# Finding the biaxial strain in the (0001) plane at which BiI3 (P-3) reaches a given effective electron mass

In this exercise we look for the biaxial strain in the (0001) plane at which BiI3 (P-3) has an effective electron mass of 0.507 mₑ, within 0.007 mₑ. The calculations are done with LDA in CP2K 2026.2. We start from structures that had already been relaxed with PBE+D3(BJ). In this exercise the calculations can be carried out only at the settings 0, +1.2, +2.4 and +3.6 %, so the answer must be chosen from among these values.

At 0 %, the starting point, the result is 0.466 mₑ.

The first run sat at the very edge of the available settings, and its value came out too low. That leaves only one direction in which to move, so the next run uses +2.4 %. The result is 0.555 mₑ.

The straight line through the two latest runs meets the target at about +1.1 %. Taking the nearest available setting, +1.2 %, we find 0.506 mₑ.

Since this is close enough to the target of 0.507 mₑ, no further runs are needed.

All of the runs described above appear in the following table, kept in their original order.

| strain (%) | electron mass (mₑ) |
|---|---|
| 0 | 0.466 |
| 2.4 | 0.555 |
| 1.2 | 0.506 |